This entry searches 11 crystals of space group P3m1 that contain sulfur for a mean nearest-neighbour distance of 2.52 Å, within 0.01 Å. Each candidate is calculated in turn with PBEsol+D3(BJ) in SIESTA.

Known values of mean atomic mass for the candidates:

| candidate | mean atomic mass (u) |
|---|---|
| Zn3Hg3Te5S | 122.3 |
| Zn3Cd3Te5S | 100.3 |
| Zn2CdHgS4 | 71.5 |
| In4Se3S | 91.0 |
| Mg3Zn3Te5S | 78.3 |
| Cd2HgS3 | 86.9 |
| Hg3TeS2 | 132.2 |
| Zn3TeS2 | 64.6 |
| Cd2SeS | 84.0 |
| Cd3TeS2 | 88.2 |
| CdHgSeS | 106.0 |

The choice is guided by earlier results for crystals of space group P3m1 that contain sulfur. In these, a higher mean atomic mass mostly comes with a larger mean nearest-neighbour distance.

The first run is for Zn3TeS2. Its mean nearest-neighbour distance is 2.36 Å.

Below the target. The search turns to Zn3Cd3Te5S, whose mean atomic mass is 100.3 u, a higher value. Its result is 2.61 Å.

The last two points, joined by a straight line, reach the target near a mean atomic mass of 87.4 u. Cd2HgS3 is the nearest candidate left (86.9 u). It gives 2.51 Å.

This crystal is the match. The search took three runs.